Calculations with GLLB-SC in GPAW, one candidate at a time, should find which of 12 crystals that contain oxygen has a band gap of 6.2 eV within 0.3 eV. A relaxation with r2SCAN precedes these calculations and supplies the structures.

We start from the mean atomic mass of each candidate, which the table gives:

| candidate | mean atomic mass (u) |
|---|---|
| Sr2PdO3 (Immm) | 55 |
| Y4Ti3SnO14 (R-3m) | 38 |
| ZnO (wurtzite) | 41 |
| WMo2TeO12 (P4) | 43 |
| Ta3NbO10 (Cm) | 57 |
| In2O3 (Fdd2) | 56 |
| Zr2HfO6 (I4/mmm) | 51 |
| HfSiO4 (I4_1/amd) | 45 |
| Ta2O5 (I4/mmm) | 63 |
| Al2O3 (R-3c) | 20 |
| Si2GeO6 (C222) | 25 |
| SiGeO4 (C2) | 27 |

Among crystals that contain oxygen, a higher mean atomic mass mostly goes with a smaller band gap, as earlier results show. The search uses this to choose its candidates.

For Ta2O5, the first candidate, the calculated band gap is 3.8 eV.

Since the value is too low, we choose Zr2HfO6, with a lower mean atomic mass of 51 u. The calculation gives 6.3 eV.

This value meets the target of 6.2 eV, so the search has found its crystal.